From a set of 10 crystals that contain copper, a crystal with a mean nearest-neighbour distance of 2.7100 Å is sought, with a tolerance of 0.0300 Å. The mean nearest-neighbour distance is computed for one candidate at a time using PBEsol in VASP 6.6.1. Each candidate is listed below together with its mean atomic mass, which is already known.

```
candidate               structure  mean atomic mass (u)
YCuO3            cubic perovskite                    40
Cu2AuSn                      Pmmn                   111
TiCuBi                   P6_3/mmc                   107
Ti2Al6CuPt3                  Cmmm                    76
CuPbH3           cubic perovskite                    55
Al6Ni2CuPt3                  Cmmm                    77
Cu4Hg2GePbSe2S6                Cm                    80
Cu2AgPt                      R-3m                   108
Al3InCu2                     Fmm2                    54
Cu5Sn                          C2                    73
```

Previous calculations on crystals that contain copper show a tendency for the mean nearest-neighbour distance to be larger when the mean atomic mass is higher. This tendency informs the choice of the next candidate. The first calculation is carried out for Cu4Hg2GePbSe2S6 and yields a mean nearest-neighbour distance of 2.3342 Å. This is too low, so a crystal with a higher mean atomic mass is chosen next: Cu2AuSn, with a mean atomic mass of 111 u. It gives 2.6928 Å. This crystal meets the criterion, and no further candidates need to be examined.